Using PBEsol in VASP, we look for the strain along [110] under uniaxial stress that brings the density of Fe2Co3Ni3 (P4mm) to 9.194 g/cm³, within 0.005 g/cm³. The set of allowed settings is limited to -2.25, -1.5, -0.75 and 0 %.

At 0 %, the first run gives a value of 9.133 g/cm³. To correct a value that is too low, we use the fact that stretching a crystal usually lowers its density. This leads to -0.75 %, and the run gives 9.163 g/cm³. A linear estimate from the last two runs puts the target near -1.52 %. The nearest setting we can use is -1.5 %. It gives 9.193 g/cm³. With this result close enough to 9.194 g/cm³, the search ends after three runs.